This entry determines the biaxial strain in the (001) plane at which GaB4P5 (Cm) attains a density of 3.42 g/cm³, within a tolerance of 0.01 g/cm³. The calculations use PET-OMat-S and were run in UPET. Only the settings -1.2, 0, +1.2 and +2.4 % are accessible to calculation.

The search begins at +2.4 %, where the value obtained is 3.23 g/cm³. At this stage the result is too low. It is known that stretching a crystal usually lowers its density, and the search therefore moves to 0 %, where the value is 3.36 g/cm³. Drawing a straight line through the two most recent results, one expects the target at roughly -1.1 %. At -1.2 %, the nearest setting to this, the value is 3.42 g/cm³. This result agrees with the target of 3.42 g/cm³ within the tolerance, and the search ends after three runs.